The target is a defect formation energy of 2.3 eV, with a tolerance of 0.1 eV. We compute candidates from 11 tungsten vacancies in crystals that contain tungsten one after the other, using MACE-MPA-0 in MACE. Earlier calculations give the maximum shift of a host atom for every candidate, as the following table shows.

| candidate | crystal structure | defect | max. shift of a host atom (Å) |
|---|---|---|---|
| WN | WC type | W vacancy, cell of 35 atoms | 0.095 |
| TaWSi4 | C2/m | W vacancy, cell of 35 atoms | 0.040 |
| Al5W | P6_322 | W vacancy, cell of 47 atoms | 0.061 |
| WTe2 | – | W vacancy, sheet, cell of 35 atoms | 0.238 |
| W3Mo5 | C2/m | W vacancy (next to 5 Mo and 3 W), cell of 31 atoms | 0.037 |
| W2MoN3 | P-6m2 | W vacancy, +2% biaxial strain in the (0001) plane, cell of 23 atoms | 0.127 |
| TaW2Si6 | C2/m | W vacancy, cell of 26 atoms | 0.066 |
| W3MoSi8 | P2/m | W vacancy (site 2 of 2), cell of 23 atoms | 0.055 |
| WAs2 | C2/m | W vacancy, cell of 35 atoms | 0.140 |
| Ta2W2CN | P2/m | W vacancy, cell of 23 atoms | 0.081 |
| W2As3 | C2/m | W vacancy (8-fold site), cell of 29 atoms | 0.237 |

Among tungsten vacancies in crystals that contain tungsten, a larger maximum shift of a host atom has mostly gone together with a lower defect formation energy in earlier results, and the search makes use of this.

We start with the W vacancy in WN. The calculation gives -0.4 eV. Since the result is too low, we go to a smaller maximum shift of a host atom: the W vacancy in W3Mo5, at 0.037 Å, gives 3.2 eV. A linear estimate from the last two results places the target near a maximum shift of a host atom of 0.052 Å. We take the W vacancy in W3MoSi8, the closest remaining candidate at 0.055 Å, and obtain 3.0 eV. Since the result is too high, we go to a larger maximum shift of a host atom: the W vacancy in Ta2W2CN, at 0.081 Å, gives 2.3 eV. This crystal is the one the search looks for, and the search ends after four runs.